Calculations with PET-OMat-S in UPET 0.3.1, carried out for one candidate at a time, are used to find which of 10 mercury-doped crystals that contain oxygen has a change in volume per atom of 2.770 % within 0.200 %. From earlier calculations, the candidates have the following values of distance to the site's neighbours.

| candidate | crystal structure | defect | mean distance to neighbours (Å) |
|---|---|---|---|
| LuAl3O6 | R3 | Hg-doped, cell of 40 atoms | 2.37 |
| AlGaO3 | R3c | Hg-doped, cell of 40 atoms | 2.35 |
| Ag3BO3 | R-3c | Hg-doped, cell of 28 atoms | 2.55 |
| ScAlGa2O6 | R3 | Hg-doped, cell of 40 atoms | 2.35 |
| In2SiGeO7 | Cm | Hg-doped, cell of 44 atoms | 2.41 |
| BPO4 | I-4 | Hg-doped, cell of 48 atoms | 2.16 |
| Na2H6SeSO10 | P1 | Hg-doped, cell of 40 atoms | 2.51 |
| LiNbO3 | R-3 | Hg-doped, cell of 40 atoms | 2.37 |
| Al3In2CuO8 | Cm | Hg-doped, cell of 28 atoms | 2.37 |
| Ag2O | CdI2 type | Hg-doped, cell of 27 atoms | 2.36 |

Earlier calculations on mercury-doped crystals that contain oxygen indicate that distance to the site's neighbours and change in volume per atom mostly move in opposite directions: a larger distance to the site's neighbours usually accompanies a smaller change in volume per atom. The candidates are chosen accordingly.

Calculated first, Hg-doped Ag2O has a change in volume per atom of 1.093 %. As the result falls short of the target, the next candidate has a smaller distance to the site's neighbours. This is Hg-doped AlGaO3, at 2.35 Å, which gives 2.823 %. This crystal is therefore the one sought, and the search ends.